Searching crystals that contain nitrogen for a wanted density

The task is to find which of 12 crystals that contain nitrogen has a density of 7.1 g/cm³, within 0.5 g/cm³. For this, the density of one candidate after another is calculated with r2SCAN+D4, using VASP.

The following table lists the mean atomic mass of each candidate, which is already known.

| candidate | mean atomic mass (u) |
|---|---|
| TiN (rock salt) | 30.94 |
| Ta2N (CdI2 type) | 125.30 |
| TaN (P6/mmm) | 97.48 |
| TaN (P-62m) | 97.48 |
| BN (Fmm2) | 12.41 |
| AlN (rock salt) | 20.49 |
| TcN2 (fluorite) | 41.67 |
| NdN (rock salt) | 79.12 |
| CrN (WC type) | 33.00 |
| BN (P6_3/mmc) | 12.41 |
| TaN (rock salt) | 97.48 |
| HfN (rock salt) | 96.25 |

The choice of candidates can be guided by earlier results for crystals that contain nitrogen. In those, the density was mostly higher when the mean atomic mass was higher.

The calculation is first made for NdN, giving 7.9 g/cm³. The result lies above the target. For this reason TcN2 is taken next, as its mean atomic mass is lower (41.67 u). A value of 7.4 g/cm³ is obtained. The target, 7.1 g/cm³, is met within the tolerance, so the search ends with this crystal after two runs.